Among 8 films with (10-10) faces that contain nickel, we are looking for one whose maximum atomic spin moment is 0.751 μB, to within 0.100 μB. Each candidate is calculated in turn with PBEsol in Quantum ESPRESSO 7.5.

Here are the values of density of states near the Fermi level for the candidates, known from earlier calculations.

| candidate | crystal structure | film | DOS within 0.2 eV of the Fermi level (states/eV per atom) |
|---|---|---|---|
| NiPt(10-10) | R-3m | 3.9 Å | 1.80 |
| MnNiTe2(10-10) | P-3m1 | 3.5 Å | 0.70 |
| Mn5Ni2Pd3Ge5(10-10) | – | 10 Å, Ni at the surface | 0.52 |
| CoNi(10-10) | R-3m | 3.5 Å | 1.39 |
| Al6Co2NiRu3(10-10) | P-3m1 | 7.1 Å | 0.82 |
| Ni(10-10) | hcp | 4.2 Å | 2.00 |
| NiPd(10-10) | R-3m | 6.1 Å | 1.61 |
| FeNi(10-10) | R-3m | 5.7 Å | 1.11 |

Earlier results show that, for films with (10-10) faces that contain nickel, the maximum atomic spin moment is mostly smaller where the density of states near the Fermi level is higher. This is the rule we use to pick candidates. The first candidate is MnNiTe2(10-10), and its maximum atomic spin moment comes out at 3.875 μB. That is too high, so next we take a crystal with a higher density of states near the Fermi level: Ni(10-10), whose density of states near the Fermi level is 2.00 states/eV per atom. It gives 0.747 μB. This crystal matches the target of 0.751 μB, so the search ends after two runs.